At which biaxial strain in the (001) plane does Si3GeC2 (Cm) have a volume per atom of 12.787 Å³? Tolerance 0.010 Å³. Runs use PBEsol in GPAW 26.7.0. The available settings are -2.4, -1.6, -0.8 and 0 %. Nothing in between can be run.

Run 1, at 0 %, gives 13.042 Å³. Value too high at this point. Stretching a crystal usually gives it more volume, so we try −0.8 % next. The run gives 12.911 Å³. A line through the last two points hits the target near −1.56 %. Closest option is −1.6 %. Got 12.823 Å³. Right direction, not far enough. Next: −2.4 %. It gives 12.782 Å³. This meets the target of 12.787 Å³. Done after four runs.